**Finding the biaxial strain in the (001) plane at which W2MoO9 (Cmmm) reaches a wanted density**

Using MACE with MACE-MPA-0, we search for the biaxial strain in the (001) plane at which the density of W2MoO9 (Cmmm) equals 5.49 g/cm³, allowing 0.01 g/cm³. Runs can be performed at -1, -0.5, 0, +0.5 and +1 %, but not at any intermediate setting.

Starting at 0 %, we obtain 5.38 g/cm³. So far the value is too low. We know that stretching a crystal usually lowers its density, so the search continues with −1 % and obtains 5.48 g/cm³. This matches the target of 5.49 g/cm³ within the tolerance, so the search ends.